Zn4TeSe3 (P-43m): mean nearest-neighbour distance against share of Se replaced by O

This search varies the share of Se replaced by O for Zn4TeSe3 (P-43m). The target is a mean nearest-neighbour distance of 2.27 Å, give or take 0.02 Å. The calculations use PBE in VASP 6.6.1. Calculations can be done for 0, 33.3, 66.7 and 100 % and for no other setting.

A run at 0 % comes first. It gives 2.52 Å. The first run sat at the edge of the available settings. Its value came out too high. All remaining candidates lie on one side, and 66.7 % is next. It yields 2.21 Å. Since the target falls between the results at 0 % and 66.7 %, 33.3 % comes next. There the value is 2.27 Å. This result meets the target. The search stops after three runs.

The table below lists all runs in the order they were made.

| share replaced (%) | mean nearest-neighbour distance (Å) |
|---|---|
| 0 | 2.52 |
| 66.7 | 2.21 |
| 33.3 | 2.27 |